# The density of LaNi5 (P6/mmm) as a function of biaxial strain in the (11-20) plane

For LaNi5 (P6/mmm), which biaxial strain in the (11-20) plane brings the density to 8.31 g/cm³, give or take 0.02 g/cm³? We find out by running PET-OMat-S in UPET. In this set of calculations, runs are possible at -1.5, 0, +1.5 and +3 % and nowhere in between.

The first run, at -1.5 %, gives 8.55 g/cm³. So far the result is too high. We know that stretching a crystal usually lowers its density. That points us to 0 %, and this run gives 8.43 g/cm³. The last two runs, joined by a straight line, point to roughly +1.5 %. We take +1.5 %, the nearest option, which gives 8.30 g/cm³. This is within the tolerance, and no further runs are needed.